Setting the share of Ge replaced by Hf to match a wanted density for Ge3SnO8 (P2)

Goal of this workflow: a density of 9.0 g/cm³ (within 0.1 g/cm³) for Ge3SnO8 (P2), reached by adjusting the share of Ge replaced by Hf. Each run is an r2SCAN calculation in VASP. The set of settings that can be run is fixed to 0, 33.3, 66.7 and 100 %.

The first run, at 33.3 %, gives 7.5 g/cm³. We are below the target, but one run does not give us a slope. At 0 %, the next run gives 6.5 g/cm³. We reverse the direction of the search and run at 66.7 %. There the value is 8.3 g/cm³. A straight line through the last two runs reaches the target at about 93 %. The nearest available setting is 100 %, which gives 9.0 g/cm³. Since the value is within the tolerance, the workflow stops at this point.